This search looks for the strain along [0001] under uniaxial stress at which the transverse strain of VWCN (R3m) equals -0.248 %, to within 0.050 %. All runs are done with r2SCAN in VASP 6.6.1. The search is limited to the settings -2, -1, +1 and +2 %, since runs are possible there and nowhere else.

The first run, at +2 %, gives -0.448 %. The current result is too low, and a crystal that is stretched in one direction usually shrinks across it. The search therefore continues with -1 %, which gives 0.246 %. A straight line through the last two points crosses the target at about +1.1 %. Of the available settings, +1 % is nearest. It gives -0.228 %. That lies within the tolerance around the target of -0.248 %. The search stops here.